In this part I wanted to find out which of 16 crystals of four elements has a formation energy of -1.21 eV/atom, within 0.10 eV/atom. I calculated the formation energy for one candidate at a time with SevenNet-0 in SevenNet. Since the mean atomic mass was already available for all candidates, I collected it in this table.

```
candidate,mean atomic mass (u)
TaMoCN (R-3m),76
KGaSeO (Pmm2),51
Y6ScAlN8 (C2/m),45
LaScSb2O6 (R3m),52
NaLiZn3Te4 (P-43m),82
ZrCoRuSi2 (I-4m2),61
Mg2SiGeO6 (R3),25
HfTi2SnO8 (Imm2),43
MnCoNi5Au (Pmmm),76
Ag2Au2TeSe (Amm2),136
SiGe2SnO8 (P2),35
Ga2CuAgSe4 (I-4),78
Ba3AlPO7 (P6_3mc),48
BaHfTi2O6 (I-42m),51
Sr2ZrSnS6 (P-3m1),58
Mg3Cd3Se2S4 (P3m1),58
```

I chose the next candidate based on earlier results for crystals of four elements, where a higher mean atomic mass usually comes with a higher formation energy. For Y6ScAlN8, the first candidate, I got a formation energy of -1.60 eV/atom. To bring the result up, I went to LaScSb2O6, which has a higher mean atomic mass (52 u). Its result was -2.39 eV/atom. The result of LaScSb2O6 went against the trend I had assumed, which means the mean atomic mass does not explain everything. I continued with the remaining candidates. Since the result was below the target, I moved to a higher mean atomic mass and tried NaLiZn3Te4 (82 u), which gave -0.58 eV/atom. The value was too high. I therefore picked ZrCoRuSi2, with a lower mean atomic mass of 61 u, and got -0.80 eV/atom. This was too high, so I chose a crystal with a lower mean atomic mass next: Sr2ZrSnS6, whose mean atomic mass is 58 u. It gave -1.30 eV/atom. That meets the target of -1.21 eV/atom within the tolerance, so this is the crystal I wanted, found after five runs.